The aim is to find, among 15 crystals of space group R3m, one with an elastic constant C12 of 36.7 GPa, to within 4.0 GPa. Candidates are calculated one after another with PBEsol, using the unnamed code.

Earlier calculations give the following values of mean nearest-neighbour distance for the candidates.

```
candidate    mean nearest-neighbour distance (Å)
Cd4HgTe3Se2                                2.709
Al5Sb3P2                                   2.486
CuAgSn                                     2.665
Al2CS                                      2.033
Al4GaAs5                                   2.455
InBPN                                      1.809
SiGe4SnN8                                  1.901
Zn3Hg2SeS4                                 2.395
Al5SbAsP3                                  2.410
ZnHgSeS                                    2.402
ScZnInO4                                   2.025
SrZnGaPt                                   2.691
V2AlC                                      2.175
ZrTiVC2                                    2.114
Al7As6P                                    2.436
```

The choice is guided by a trend seen earlier for crystals of space group R3m. Those with a larger mean nearest-neighbour distance mostly show a lower elastic constant C12.

For Al7As6P, the first candidate, the result is 47.5 GPa. Too high, so a larger mean nearest-neighbour distance is wanted next. Al4GaAs5, with 2.455 Å, gives 45.1 GPa. The result is too high. We move to a crystal with a larger mean nearest-neighbour distance, CuAgSn (2.665 Å), which gives 76.1 GPa. For CuAgSn the value went the wrong way. This shows that mean nearest-neighbour distance is only a rough guide, and the search continues. Since the value lies above the target, we take Cd4HgTe3Se2, whose mean nearest-neighbour distance is larger at 2.709 Å. Its result is 35.2 GPa. This crystal is the one that was looked for, so the search stops here.